In this example we search 10 crystals that contain selenium for one with a minimum direct gap of 2.8 eV, within 0.1 eV. Each candidate's minimum direct gap is calculated in turn with PBEsol0 in VASP 6.6.1. The crystal structures used here had already been relaxed with LDA, which is a different method. For every candidate we already know the mean atomic mass, as shown in the following table.

| candidate | structure | mean atomic mass (u) |
|---|---|---|
| Sn4Te3Se | R-3m | 117 |
| ZnHgSe2 | R3m | 106 |
| K2Se | antifluorite | 52 |
| Ge4Te2SeS | C2/m | 82 |
| Cd2TeSe | R3m | 108 |
| ZnCu2SiSe4 | I-42m | 67 |
| Pb4Te3Se | R-3m | 161 |
| Y2CdSe4 | spinel | 87 |
| Cd2TeSe | P-4m2 | 108 |
| Cd2TeSe | P3m1 | 108 |

For crystals that contain selenium, earlier results suggest that the minimum direct gap is mostly smaller where the mean atomic mass is higher. This is our guide in choosing the next candidate.

We begin with ZnHgSe2, which gives a minimum direct gap of 1.4 eV. Since the value is too low, we look for a lower mean atomic mass. ZnCu2SiSe4 has 67 u, and its result is 2.3 eV. We are below the target, so we go to K2Se, whose mean atomic mass is lower at 52 u. This gives 4.0 eV. Here the search finishes, and it has not turned up the crystal we wanted. Based on our results and on the rule used to choose candidates, a mean atomic mass between 52 u and 67 u would be expected, but none of the candidates still untried has one. Of everything we computed, ZnCu2SiSe4's value of 2.3 eV was the closest.